## A search over the biaxial strain in the (0001) plane for a target volume per atom of RbPb2PBr2 (P-6m2)

At which biaxial strain in the (0001) plane does RbPb2PBr2 (P-6m2) attain a volume per atom of 33.039 Å³ within 0.090 Å³? I address this question with r2SCAN in VASP. Only the settings -2, -1, 0, +1 and +2 % could be computed, so the answer has to be chosen from among them.

I begin at 0 %, where I find 32.645 Å³. At this point my result was too low. It is known that stretching a crystal usually gives it more volume, so the next setting I chose was +1 %, and it yielded 33.077 Å³. This is close enough to 33.039 Å³ to meet the tolerance, and I stopped there.